**TiO2 (I4_1/amd): locating a target lattice parameter a as a function of share of Ti replaced by Pd**

For TiO2 (I4_1/amd), the share of Ti replaced by Pd yielding a lattice parameter a of 3.798 Å to within 0.002 Å is sought. HISS calculations with the unnamed code are used for this purpose. Runs could be performed at 0, 5.56, 10 and 25 % only.

The search is started at 5.56 %, where 3.756 Å is obtained.

The result is too low. Since a single run does not indicate which direction to take, a further calculation at 25 % is made, yielding 3.798 Å.

The result falls within the tolerance, and the search was terminated at this point.